The task is to find a crystal with a maximum zone-centre phonon frequency without LO shift of 764.45 cm⁻¹, within 30.00 cm⁻¹. There are 8 crystals of space group P6_3/m to choose from. We calculate them one by one with r2SCAN in the unnamed plane-wave code. Earlier calculations give the volume per atom of each candidate. The table below lists them.

| candidate | volume per atom (Å³) |
|---|---|
| Sn3N4 | 16.65 |
| Si3N4 | 10.40 |
| AcI3 | 43.24 |
| Si3P4 | 21.50 |
| Ge3As4 | 26.97 |
| Si3Sb4 | 32.35 |
| Ge3N4 | 12.33 |
| InMo3Te3 | 26.22 |

Among crystals of space group P6_3/m, a larger volume per atom mostly goes with a lower maximum zone-centre phonon frequency without LO shift. Earlier results show this. It guides our choice.

First we calculate Si3P4. Its maximum zone-centre phonon frequency without LO shift is 557.88 cm⁻¹. Too low. We need a smaller volume per atom, so we take Sn3N4 (16.65 Å³). It gives 777.24 cm⁻¹. The result is close enough to 764.45 cm⁻¹, and the search stops here.